Among 11 crystals that contain silicon, I searched for the one whose band gap is 3.768 eV, with a tolerance of 0.200 eV. I calculated the band gap for each candidate in turn using HSE06@PBE in GPAW. For the geometry of each crystal I used structures relaxed earlier with r2SCAN. Before calculating anything, I listed the known mean atomic mass of every candidate.

```json
[
  {"candidate": "MgSiN2", "structure": "I-42d", "mean atomic mass (u)": 20},
  {"candidate": "SiO2", "structure": "fluorite", "mean atomic mass (u)": 20},
  {"candidate": "ZrSi2Ge4SnO16", "structure": "Cm", "mean atomic mass (u)": 34},
  {"candidate": "SiGeSO3", "structure": "P1", "mean atomic mass (u)": 30},
  {"candidate": "SiGe4", "structure": "C2/m", "mean atomic mass (u)": 64},
  {"candidate": "Cd2SiGeO6", "structure": "R3", "mean atomic mass (u)": 42},
  {"candidate": "Rb2SiI5Br", "structure": "I4mm", "mean atomic mass (u)": 101},
  {"candidate": "YInSi2O7", "structure": "C2", "mean atomic mass (u)": 34},
  {"candidate": "SiGe7", "structure": "P-43m", "mean atomic mass (u)": 67},
  {"candidate": "SiSn", "structure": "I2_12_12_1", "mean atomic mass (u)": 73},
  {"candidate": "ZrHfSiSnO8", "structure": "I-4m2", "mean atomic mass (u)": 45}
]
```

Among crystals that contain silicon, a higher mean atomic mass mostly goes with a smaller band gap, according to earlier results. This helped me decide which candidate to try.

1. For SiGe7, the first candidate, I got a band gap of 0.775 eV.
2. The value was too low. I therefore picked SiGeSO3, with a lower mean atomic mass of 30 u, and got 5.042 eV.
3. A linear estimate from the last two results pointed to a mean atomic mass of about 41 u. I picked Cd2SiGeO6, with 42 u, as the closest remaining crystal and obtained 3.724 eV.

This crystal is the one I was looking for, so the search ended there.